**Selection of crystals of space group P2/m by mean nearest-neighbour distance**

Which of 10 crystals of space group P2/m has a mean nearest-neighbour distance of 2.3506 Å, to within 0.0200 Å? To answer this, the mean nearest-neighbour distance is calculated for individual candidates in turn, using WC in SIESTA. The table below lists the known mean atomic mass for each candidate.

\begin{tabular}{lr}
\hline
candidate & mean atomic mass (u) \\
\hline
HfMo3N4 & 65 \\
CaGa2C2 & 41 \\
CaIn2C2 & 59 \\
WMoN & 98 \\
FeCoNiPd & 70 \\
CaAl2C2 & 24 \\
Nb7MoN8 & 54 \\
NbWMo2 & 117 \\
RbNaBi2F8 & 57 \\
NbMo3N4 & 55 \\
\hline
\end{tabular}

Among crystals of space group P2/m, a higher mean atomic mass has in earlier results mostly gone with a larger mean nearest-neighbour distance. The choice of candidates is guided accordingly.

The search begins with CaAl2C2. Its mean nearest-neighbour distance is calculated as 2.0906 Å.

With the result too low, a candidate with a higher mean atomic mass is selected, namely RbNaBi2F8 at 57 u. It yields 2.3602 Å.

This is the crystal that was sought, and the search ends.